Step by step: choosing the biaxial strain in the (11-20) plane for a wanted volume per atom in Zr3HfMo2N6 (P-3m1)

Suppose we need the volume per atom of Zr3HfMo2N6 (P-3m1) to be 11.201 Å³, to within 0.010 Å³. At which biaxial strain in the (11-20) plane does that happen? Calculations with PBEsol in VASP can tell us. You cannot pick any value you like here. Runs are possible at -1, -0.5, 0, +0.5 and +1 %, and at no other settings.

At 0 %, the first run comes out at 11.269 Å³.

So far the value is too high. Since stretching a crystal usually gives it more volume, the next setting should lie on the side this points to, so we try −1 %. It gives 11.132 Å³.

Next, we draw a straight line through the last two points. It meets the target near −0.50 %, so we run at −0.5 %, the closest setting, and get 11.200 Å³.

Here the result matches the target of 11.201 Å³ within the tolerance, and the search ends.